**Finding the pressure at which Zn2TeSe (P3m1) reaches a wanted change in volume per atom**

This search targets a change in volume per atom of -8.2 % (within 0.4 %) for Zn2TeSe (P3m1), varying the pressure. All runs use PW91 in SIESTA. Runs can be performed at 2, 4, 6 and 8 GPa, but not at any intermediate setting.

The first calculation, at 2 GPa, yields -3.3 %.

A value that is too high at an end setting leaves only one direction open. Moving that way, we try 6 GPa next and find -8.4 %.

The result falls within the tolerance, and no further runs are needed.